One by one, 15 crystals of four elements can be calculated with MACE-MPA-0 in MACE. The question is which of them has a longitudinal speed of sound of 7.44 km/s, within 0.10 km/s.

Earlier calculations give the mean nearest-neighbour distance of each candidate, as listed below.

| candidate | mean nearest-neighbour distance (Å) |
|---|---|
| LaSc2TiO6 (R3) | 2.094 |
| BaNb2PbO6 (Fm-3m) | 2.241 |
| HfTa2SiC2 (P-3m1) | 2.298 |
| HfTaNbC3 (P3m1) | 2.252 |
| CoPt3Si2Ge2 (Pm) | 2.413 |
| K2TaRuO6 (Fm-3m) | 2.148 |
| Li2TaPO6 (R3) | 1.812 |
| Mg2SiGeAs4 (I-4) | 2.458 |
| MnFe7Ni5Pt (P4mm) | 2.526 |
| TiTaNb2O8 (Pmmm) | 2.017 |
| CaMgTi4O8 (Amm2) | 2.059 |
| ZnCdSb2O7 (Imma) | 2.040 |
| HfTa3Al2C2 (P3m1) | 2.362 |
| La3Rh3SnSb2 (Amm2) | 2.925 |
| TaNbVN3 (Pm) | 2.150 |

Earlier results for crystals of four elements show that those with a larger mean nearest-neighbour distance mostly have a lower longitudinal speed of sound. This guides the choice of the next candidate.

The search starts with ZnCdSb2O7, whose longitudinal speed of sound turns out to be 6.29 km/s. The value is below the target, so the next choice is Li2TaPO6, with a smaller mean nearest-neighbour distance of 1.812 Å, and it gives 7.40 km/s. The value lies within the tolerance, which makes this crystal the answer to the search.